Here I looked for the biaxial strain in the (11-20) plane that gives AgPd (P3m1) a density of 11.401 g/cm³, allowing a deviation of 0.030 g/cm³. All runs used AM05 in SIESTA. Since the calculations can only be done at -2.4, -1.2, 0, +1.2 and +2.4 %, the question really comes down to which of these settings gets closest.

The first run, at 0 %, gives 11.452 g/cm³.

The current result is too high, and stretching a crystal usually lowers its density. Putting those two together, the next setting to try was +2.4 %. It gave 11.137 g/cm³.

The results at 0 % and +2.4 % bracket the target. A run at +1.2 %, between them, gives 11.310 g/cm³.

Between 0 % and +1.2 % there is no setting left to try, and neither result is within the tolerance of the target. The target, 11.401 g/cm³, lies between them. The nearest result is that of 0 %, 11.452 g/cm³, and a linear interpolation puts the crossing at about +0.4 %.